### Screening films that contain oxygen by band gap

Among 9 films that contain oxygen, the aim was to find one whose band gap is 0.92 eV, give or take 0.10 eV. Each candidate was calculated in turn with r2SCAN, using VASP.

The candidates' mean nearest-neighbour distances, from calculations done earlier, are set out in this table:

| candidate | crystal structure | film | mean nearest-neighbour distance (Å) |
|---|---|---|---|
| Zr2HfTiO8(010) | Cmmm | 3.4 Å | 1.994 |
| SnO2(001) | P4_2/mnm | 4.8 Å | 1.968 |
| GeO2(100) | rutile | 8.9 Å | 1.848 |
| CaWO4(101) | I4_1/a | 9.5 Å | 1.885 |
| ScAl2GaO6(10-10) | P-3m1 | 5.4 Å | 1.849 |
| MgZn2O3(010) | Imm2 | 9.7 Å | 1.922 |
| TiGeO4(010) | Cmmm | 9.8 Å | 1.881 |
| SiO2(10-10) | R32 | 4.6 Å | 1.602 |
| CaAl2O4(010) | P2_1/m | 5.7 Å | 1.926 |

Among films that contain oxygen, a larger mean nearest-neighbour distance usually goes with a smaller band gap, at least in earlier results. That steered which candidates I picked. TiGeO4(010) was calculated first and gave a band gap of 1.17 eV. Too high, so I moved to a crystal with a larger mean nearest-neighbour distance, namely CaWO4(101) (1.885 Å), which gave 4.69 eV. CaWO4(101) went the wrong way, contrary to the rule of thumb, which shows that the mean nearest-neighbour distance is not the whole story. With the result too high, I turned to Zr2HfTiO8(010), which has a larger mean nearest-neighbour distance (1.994 Å), and obtained 0.00 eV. Fitting a straight line to the last two results gives a mean nearest-neighbour distance of 1.973 Å or so for the target. Among the rest, SnO2(001) is closest at 1.968 Å, and its value came to 0.93 eV. So this is the crystal in question, and the search ended after four runs.